**Choosing the biaxial strain in the (110) plane for a target strain normal to the plane in CaLaSn6 (P4/mmm)**

We want to know at what biaxial strain in the (110) plane the strain normal to the plane of CaLaSn6 (P4/mmm) comes to 0.7 %, give or take 0.1 %. To find out, we run PBEsol in CP2K 2026.2. The settings we are able to run are -2, -1, +1 and +2 %, and no others.

Starting at +1 %, we obtain -0.6 %. It helps to remember that a crystal that is stretched in a plane usually gets thinner across it. Our value is too low, so -1 % is the next setting on the right side, and it gives 0.7 %. This value is close enough to the target, and we stop after two runs.